Finding the pressure that gives Na2Se (antifluorite) a chosen band gap

The goal here is to find the pressure at which Na2Se (antifluorite) has a band gap of 1.96 eV, within 0.02 eV. We answer this with PBEsol+SOC, using GPAW. The crystal structures were relaxed beforehand with PBEsol, a different method from the one used for these calculations. You may choose only among 0, 1, 2 and 3 GPa, since no other settings can be run.

As a starting point, we take 0 GPa. The result is 1.90 eV. The first run used a setting at one end of the range, and its value came out too low. Only settings on one side remain, so the next run uses 1 GPa. It gives 2.00 eV. The target 1.96 eV lies between the results for 0 GPa and 1 GPa, which are neighbouring settings, but neither result is within the tolerance. The closest is 1 GPa, with 2.00 eV. A straight line between the two results reaches the target at about 0.6 GPa.